## Searching crystals that contain calcium for a chosen density

Candidates are calculated one after another until one has a density of 2.9 g/cm³, within 0.1 g/cm³. The pool holds 11 crystals that contain calcium. The method is PBE in CP2K.

The table gives the known mean atomic mass for every candidate.

```json
[
  {"candidate": "BaCaNb2O6 (P4/mmm)", "mean atomic mass (u)": 45.92},
  {"candidate": "Ca2GaAg (Amm2)", "mean atomic mass (u)": 64.44},
  {"candidate": "CaZrAu2Sn2 (R3m)", "mean atomic mass (u)": 127.11},
  {"candidate": "Ca2HfSnO6 (P4mm)", "mean atomic mass (u)": 47.34},
  {"candidate": "Ca2MgCuPd (Imm2)", "mean atomic mass (u)": 54.89},
  {"candidate": "RbCa4AsO3 (P-6m2)", "mean atomic mass (u)": 40.97},
  {"candidate": "CsCaF3 (cubic perovskite)", "mean atomic mass (u)": 46.00},
  {"candidate": "CaZn2Sb2 (P-3m1)", "mean atomic mass (u)": 82.87},
  {"candidate": "NaCaO2 (P4/mmm)", "mean atomic mass (u)": 23.77},
  {"candidate": "CaTiSeO2 (Amm2)", "mean atomic mass (u)": 39.78},
  {"candidate": "SrCaH4 (P4/nmm)", "mean atomic mass (u)": 21.96}
]
```

Among crystals that contain calcium, a higher mean atomic mass mostly goes with a higher density. This rule comes from earlier results. It is used to pick the next candidate. The first candidate is BaCaNb2O6. Its density comes out as 5.6 g/cm³. The value is too high. The search moves to a lower mean atomic mass. For SrCaH4, with 21.96 u, the result is 2.4 g/cm³. If the last two results are joined by a straight line, the target corresponds to a mean atomic mass of roughly 25.70 u. Among those not yet calculated, NaCaO2 (23.77 u) is nearest, and the result is 2.8 g/cm³. With this result the search is complete after three runs. This crystal is the answer.